This entry follows a search among 13 films that contain sulfur for an ionisation energy of 5.122 eV, to within 0.060 eV. Each candidate was calculated in turn with PBEsol in VASP 6.6.1.

For reference, here is the band gap of every candidate, taken from previous calculations.

```
candidate,crystal structure,film,band gap (eV)
Ca2ZrSnS6(010),P2_1/c,3.5 Å,1.0
Cd5Te2S3(110),–,"10 Å, Te at the surface",0.9
Zr3S2O4(100),–,"8 Å, S at the surface",1.3
Mg3Te2S(11-20),P-3m1,10.0 Å,0.5
Pb5SeS4(11-20),R-3m,4.2 Å,1.7
Zn3SeS2(100),Imm2,3.9 Å,2.7
SnS(110),Pnma,5.6 Å,0.8
CdZnS2(11-20),P3m1,9.8 Å,2.0
AgBiS2(11-20),R-3m,8.3 Å,1.7
Ga10Hg5Se6S4(010),–,"9 Å, S at the surface",0.9
LiAlS2(11-20),R3m,7.5 Å,2.5
Zn5Si5Te2C5S3(11-20),–,"8 Å, Te at the surface",0.6
LiGaS2(10-10),P-3m1,12.2 Å,1.4
```

Earlier results for films that contain sulfur show that those with a larger band gap mostly have a higher ionisation energy. This guides the choice of the next candidate.

The first candidate is Mg3Te2S(11-20), whose ionisation energy comes out at 4.688 eV. The result lies below the target. We therefore moved to a larger band gap and tried Ca2ZrSnS6(010) (1.0 eV), which gives 5.398 eV. The last two results, joined by a straight line, suggest a band gap of about 0.8 eV. The nearest candidate still available is SnS(110) at 0.8 eV. It gives 5.174 eV. This crystal is the one we were looking for, so the search stops here.